## Finding the biaxial strain in the (001) plane that gives WSnO5 (Pmc2_1) a chosen mean nearest-neighbour distance

This section looks for the biaxial strain in the (001) plane at which WSnO5 (Pmc2_1) has a mean nearest-neighbour distance of 1.9097 Å. A deviation of 0.0010 Å is allowed. The calculations use PBEsol in Quantum ESPRESSO 7.5. The set of possible settings is -1.5, -0.75, 0, +0.75 and +1.5 %, and no others can be run.

The first calculation is at 0 %. The result is 1.9148 Å. So far the result is too high. Since stretching a crystal usually moves its atoms apart, the next setting should be −0.75 %. The run with −0.75 % gives 1.9093 Å. This result is within the tolerance of the target. The search ends here. An interpolation between the runs gives about −0.695 % for exactly 1.9097 Å.